For K2Te (antifluorite), where does the volume per atom hit 42.6 Å³, to within 0.4 Å³, as we vary the pressure? We find out with r2SCAN in GPAW. Now, runs can be done at 0, 1, 2, 3 and 4 GPa, but not at any other setting.

Beginning at 4 GPa, the result is 37.7 Å³. The value so far is too low, and since pressure lowers the volume per atom, the next setting to try is 2 GPa, which gives 40.6 Å³. Following a straight line through the last two results lands us near 0.6 GPa. Running at the closest setting, 1 GPa, we get 42.5 Å³. This lands close enough to 42.6 Å³, so we are done after three runs.

The following table lists each of these runs, from the first one to the last.

| pressure (GPa) | volume per atom (Å³) |
|---|---|
| 4 | 37.7 |
| 2 | 40.6 |
| 1 | 42.5 |